Of 11 crystals of two elements, the one whose mean nearest-neighbour distance equals 2.848 Å to within 0.050 Å is to be identified. Calculations are done singly, with PBE using GPAW. The mean atomic mass of each candidate, known beforehand, is given in the table below.

| candidate | structure | mean atomic mass (u) |
|---|---|---|
| GePb2 | fluorite | 162 |
| NaCl | rock salt | 29 |
| HfP | NiAs type | 105 |
| NbN | wurtzite | 53 |
| Hf2Cu | cubic Laves | 140 |
| ZrAs | P6_3/mmc | 83 |
| ReTe2 | Pa-3 | 147 |
| V2H | C222 | 34 |
| La4Rh3 | I-43d | 123 |
| BeH2 | P3_121 | 4 |
| Hg2Pb | cubic Laves | 203 |

Earlier results for crystals of two elements show that those with a higher mean atomic mass mostly have a larger mean nearest-neighbour distance. This trend guides the choice of candidates here.

1. The first calculation, for HfP, yielded 2.651 Å.
2. The value lies below the target. The next calculation was for La4Rh3, which has a higher mean atomic mass (123 u), and the result was 2.882 Å.

The result matches the target of 2.848 Å, so this is the crystal that was looked for. The search took two runs.